A crystal with a mean nearest-neighbour distance of 2.5985 Å, to within 0.0300 Å, is to be found among 13 crystals that contain titanium. Each candidate is calculated in turn with PET-OMAD-S in UPET.

The following table gives the known mean atomic mass of each candidate.

| candidate | mean atomic mass (u) |
|---|---|
| TiO2 (P4_2/nmc) | 26.62 |
| Ti3Ir (Pm-3n) | 83.96 |
| Ti8Al4CN3 (P2/m) | 34.06 |
| Zr2TiTaSi4 (Pmmm) | 65.45 |
| Ti2SiC (Pmmn) | 33.96 |
| TiNbMo2 (P2/m) | 83.17 |
| Ti3Sn (Cmcm) | 65.58 |
| Ti2AlCu (P4/mmm) | 46.57 |
| Ti2W (I4/mmm) | 93.19 |
| HfTiB2 (Pmn2_1) | 61.99 |
| TiTaAl2 (Pmmm) | 70.70 |
| TiW2 (Cmmm) | 138.52 |
| TiCu (Amm2) | 55.71 |

Earlier results for crystals that contain titanium show that those with a higher mean atomic mass mostly have a larger mean nearest-neighbour distance. This was used to guide the choice of candidates.

Ti8Al4CN3 is calculated first. A mean nearest-neighbour distance of 2.2525 Å is obtained. The last value lies below the target. Moving to a higher mean atomic mass, TiTaAl2 (70.70 u) is calculated, and 2.7827 Å is obtained. A straight line through the last two results puts the target at a mean atomic mass of about 57.97 u. Of the remaining candidates, TiCu comes closest (55.71 u), and it gives 2.5970 Å. The target 2.5985 Å is thereby met, so this crystal was taken as the one looked for.